### Which of the crystals that contain antimony has the required basal-plane thermal expansion coefficient at 300 K

Using PET-OMAD-S in UPET, we calculate the basal-plane thermal expansion coefficient at 300 K of 10 crystals that contain antimony one by one until we find a value within 0.60 ×10⁻⁶/K of 22.18 ×10⁻⁶/K.

Earlier calculations give the following values of formation energy for the candidates:

| candidate | structure | formation energy (eV/atom) |
|---|---|---|
| CaCd2Sb2 | P-3m1 | −0.46 |
| B2SbAs | R3m | 0.23 |
| Ca2Sb | I4/mmm | −0.92 |
| CaMg2Sb2 | P-3m1 | −0.73 |
| Al2GaSb2P | P3m1 | −0.21 |
| Al4Sb3As | P3m1 | −0.17 |
| In2SbAs | R3m | −0.11 |
| AlGa2SbP2 | P3m1 | −0.29 |
| KSnSb | P6_3mc | −0.34 |
| Al2SbP | R-3m | −0.17 |

In earlier results for crystals that contain antimony, candidates with a higher formation energy mostly showed a smaller basal-plane thermal expansion coefficient at 300 K. That trend guides the selection here. Starting with Al2SbP, we obtain -7.36 ×10⁻⁶/K. That is below the target, so the next candidate should have a lower formation energy: Ca2Sb, whose formation energy is −0.92 eV/atom. It gives 21.77 ×10⁻⁶/K. This is close enough to the target, and the search among the candidates ends here after two runs.